Target: a mean nearest-neighbour distance of 1.973 Å, within 0.030 Å, among 14 crystals of three elements. Candidates were calculated one by one with r2SCAN in the unnamed code. For all candidates the mean atomic mass is already available:

```
candidate  structure  mean atomic mass (u)
Al3Ru3W2       P-6m2                 93.98
Li3W4O12       Im-3m                 49.90
Sr3TeO6          R-3                 48.65
CoNi3Si4          Pm                 43.42
GeSnTe2           Cm                111.63
ZrPtGe2       Pmn2_1                107.89
LaGaO3          R-3c                 51.33
WMoSi4        P4/mmm                 65.36
TaVC2           R-3m                 63.98
Al3AsP2        P-4m2                 36.30
ZnCr2O4       spinel                 33.34
SnPb3Te4        C2/m                156.34
In2Ni3Sb      P6/mmm                 87.91
CuBSe2         I-42d                 58.07
```

Among earlier results for crystals of three elements, those with a higher mean atomic mass mostly have a larger mean nearest-neighbour distance, which guides the choice here. Starting with Sr3TeO6, we obtain 2.099 Å. The result is above the target, so we moved to Al3AsP2, whose mean atomic mass is lower at 36.30 u. It gives 2.392 Å. Al3AsP2 does not follow the rule of thumb: its result lies further from the target, so the mean atomic mass alone is not enough. We continued. To lower the result, we selected a crystal with a lower mean atomic mass: ZnCr2O4, at 33.34 u. Its calculation yields 1.978 Å. That identifies the crystal sought, and no further candidates are needed.